This page tracks a search: what strain along [001] under uniaxial stress brings the volume per atom of NaY2CuS4 (Cmcm) to 21.00 Å³, to within 0.01 Å³? The calculations use PBEsol in the unnamed plane-wave code. We can run the calculations only at -0.75, 0, +0.75 and +1.5 %.

Starting at +0.75 %, we obtain 20.95 Å³. With the value too low, we turn to +1.5 %, because stretching a crystal usually gives it more volume. This run gives 21.02 Å³. Between +0.75 % and +1.5 % there is no further setting to try, and neither result falls within the tolerance of the target. The best we have is +1.5 %, which gives 21.02 Å³. Interpolating linearly, 21.00 Å³ would lie at about +1.29 %.